To find a crystal among 14 crystals that contain palladium with a quasiparticle mass enhancement of 1.07, within 0.01, the candidates were calculated one by one with PBEsol+DMFT, using w2dynamics 1.1.5 on the bands of Quantum ESPRESSO 7.5. Before these calculations, the structures had been relaxed using r2SCAN. The calculations assume a paramagnet at 600 K.

The table below lists the maximum lasting d-shell moment of the candidates, as obtained in earlier calculations.

```
candidate   structure  max. lasting moment of a d shell (μB)
AuPd            Fd-3m                                  0.044
InAu2Pd        P4/mmm                                  0.013
PdGe             Pnma                                  0.018
Zn2PdPtO4        R-3m                                  0.065
PdPt           P4/mmm                                  0.088
PdTe        rock salt                                  0.036
CuAuPdSn2        P3m1                                  0.006
In3NiPd          P3m1                                  0.032
Al5CoPd3         Imm2                                  0.297
Co6NiPd          Pmm2                                  0.963
PdPt3Se8          R-3                                  0.065
NiPd2IrSi4         Pm                                  0.025
PdPt2          I4/mmm                                  0.086
BaPdS2O          Cmcm                                  0.132
```

For crystals that contain palladium, a larger maximum lasting d-shell moment had mostly coincided with a larger quasiparticle mass enhancement in earlier results, so candidates were selected with this in mind. First, Co6NiPd was calculated, with a result of 2.42. As the result lay above the target, AuPd was taken next for its smaller maximum lasting d-shell moment of 0.044 μB, and it gave 1.07. This was the crystal that had been sought, and the search ended there.